The exercise asked at which strain along [110] under uniaxial stress the volume per atom of YScN2 (P4/mmm) reached 13.349 Å³, within 0.009 Å³. Calculations with PBE in Quantum ESPRESSO were used to answer it. Calculations were limited to the settings -0.8, 0, +0.8 and +1.6 %.

We began at 0 % and obtained 13.223 Å³. Given a value that was too low, and given that stretching a crystal usually gives it more volume, the search moved to +0.8 %. The calculation returned 13.285 Å³.

Treating the last two results as lying on a straight line gave an estimate of about +1.63 %, so the next run was made at +1.6 %, yielding 13.348 Å³. The result was close enough to 13.349 Å³, within the tolerance, and the search stopped here.